Goal: pick, from 9 crystals of space group Imm2, a crystal with a maximum zone-centre phonon frequency without LO shift of 269.75 cm⁻¹ within 20.00 cm⁻¹. The maximum zone-centre phonon frequency without LO shift comes from MACE-MPA-0 runs in MACE 0.3.16, one candidate at a time.

Earlier calculations supply the bulk modulus for every candidate. The table collects these values.

| candidate | bulk modulus (GPa) |
|---|---|
| CaRu2PbO6 | 156.7 |
| Ti2NbCN2 | 274.6 |
| BaSrSb | 26.4 |
| BaSrSn | 21.5 |
| Hf2AlC | 129.7 |
| Zn3TeSeS | 52.2 |
| Co3PtRuSi10 | 165.3 |
| TiAl2Ni2W | 203.5 |
| Ti2Mo2CN3 | 304.8 |

For crystals of space group Imm2, earlier results link a higher bulk modulus to a higher maximum zone-centre phonon frequency without LO shift in most cases, and the search follows this trend. First, BaSrSn yields 107.00 cm⁻¹. Below target. Next comes Hf2AlC, with a higher bulk modulus (129.7 GPa), and the result is 357.56 cm⁻¹. That is too high, so the next candidate has a lower bulk modulus: Zn3TeSeS, at 52.2 GPa. It gives 256.79 cm⁻¹. This crystal meets the target of 269.75 cm⁻¹, so the search ends after three runs.